### Finding the strain along [001] under uniaxial stress that gives InAg7AuSn (Pm) a chosen volume per atom

We want the strain along [001] under uniaxial stress that brings the volume per atom of InAg7AuSn (Pm) to 18.95 Å³, to within 0.01 Å³. Calculations with r2SCAN in VASP 6.6.1 are used to find it. The workflow can run calculations only at -0.8, 0, +0.8 and +1.6 %.

The first run, at +1.6 %, gives 18.99 Å³. The current value is too high. Since stretching a crystal usually gives it more volume, the next setting has to lie on the side that corrects this, which is 0 %. It gives 18.91 Å³. Fitting a straight line to the last two runs places the target at about +0.80 %. We take +0.8 %, the nearest available setting, which yields 18.95 Å³. The result is within the tolerance, which ends the search.